The task is to find the strain along [111] under uniaxial stress that brings the uniaxial stress of SrSnO3 (cubic perovskite) to -4.175 GPa, within 0.400 GPa, with PBE calculations in VASP. Runs could be performed at -2, -1, +1 and +2 % and at no other settings.

At -1 %, the first run yields -2.063 GPa.

The result is too high, and because more stretching needs more tensile stress, the search moves to -2 %, where the value is -4.204 GPa.

This is close enough to the target, and two runs suffice.